Which biaxial strain in the (100) plane brings the effective hole mass of Ca4HfN4 (P-1) to 2.339 mₑ? We accept anything within 0.020 mₑ. To find out, we run PBEsol in SIESTA. The structures were relaxed beforehand. That was done with r2SCAN. The catch is that runs exist for -1, 0, +1 and +2 % and for nothing in between.

Start with 0 %. The value comes out at 2.094 mₑ.

The value is below the target. We do not yet know the direction, so the next run is at +2 %. That gives 2.335 mₑ. That is close enough to the target. The search took two runs.